The task is to determine the share of Se replaced by S that brings the mean nearest-neighbour distance of Al2GaInSe6 (Pm) to 2.3260 Å within 0.0080 Å. All runs use PBEsol in GPAW 26.7.0. Calculations can be carried out for 0, 16.7, 66.7, 83.3 and 100 % only, and at no other setting.

The first run, at 0 %, gives 2.4026 Å. The extreme setting used first gave a value above the target, so the search continues on one side only, with 66.7 %. The result is 2.3419 Å. The last two runs, joined by a straight line, give an estimate of about 84 %. The next run is at 83.3 %, the nearest setting available, and gives 2.3035 Å. The results for the adjacent settings 66.7 % and 83.3 % enclose 2.3260 Å, yet each lies outside the tolerance. The closest result belongs to 66.7 % and amounts to 2.3419 Å. Joining the two results by a straight line gives an estimate of about 74 % for the target.